### Finding the strain along [001] under uniaxial stress at which WO3 (ReO3 type) reaches a set volume per atom

At which strain along [001] under uniaxial stress does the volume per atom of WO3 (ReO3 type) come to 13.418 Å³? The tolerance is 0.020 Å³. Runs are done with LDA in GPAW. The available settings are -1.6, -0.8, 0, +0.8 and +1.6 %. No others can be run.

Run 1, at 0 %: 13.328 Å³. Stretching a crystal usually gives it more volume. The value so far is too low. So +1.6 % is tried next. It gives 13.512 Å³. Drawing a straight line through the two latest runs points to about +0.78 %. So the next run is at +0.8 %, which gives 13.420 Å³. This is close enough. The search is complete after three runs.